There are 10 films with (110) faces that contain oxygen. We need one with an ionisation energy of 3.94 eV within 0.10 eV. Each candidate is run separately with PBEsol in the unnamed code. Earlier runs already give the band gap for all candidates. See the table.

| candidate | crystal structure | film | band gap (eV) |
|---|---|---|---|
| MgVO3(110) | Cmcm | 14.0 Å | 0.43 |
| TaCrO4(110) | I4_1md | 7.0 Å | 0.75 |
| MgTa2O6(110) | Pmn2_1 | 8.9 Å | 3.03 |
| Sr2HfSiO6(110) | Fm-3m | 10.9 Å | 1.43 |
| Bi2SeO6(110) | Ccce | 8.0 Å | 2.60 |
| Mg3ZnO4(110) | P4/mmm | 4.2 Å | 2.34 |
| YTaO4(110) | C2/c | 9.5 Å | 3.82 |
| MgZn2CuO4(110) | – | 8 Å, Mg at the surface | 0.53 |
| K2O(110) | antifluorite | 9.0 Å | 1.17 |
| Lu2Si2O7(110) | C2/m | 15.8 Å | 4.10 |

In earlier results for films with (110) faces that contain oxygen, band gap and ionisation energy mostly rise together. A larger band gap points to a higher ionisation energy. The next candidate is picked on that basis. First candidate: TaCrO4(110). Its ionisation energy is 6.02 eV. Too high. Next is a crystal with a smaller band gap: MgVO3(110), at 0.43 eV. It gives 3.88 eV. This is the crystal in question, and the search is done.